The question for BaZr2PbO6 (Amm2) is at which biaxial strain in the (001) plane its volume per atom reaches 15.36 Å³, within 0.04 Å³. We are answering it with MACE-MPA-0+D3(BJ) calculations in MACE. For now, the set of settings we can run is limited to 0, +1.5, +3 and +4.5 %.

The first run, at 0 %, gives 15.07 Å³. So far the result is too low. Since stretching a crystal usually gives it more volume, we moved to +3 % next, and that gave 15.61 Å³. A straight line through the last two runs reaches the target at about +1.6 %. The nearest setting we can use is +1.5 %, which gives 15.33 Å³. That result falls inside the tolerance, which completes the search.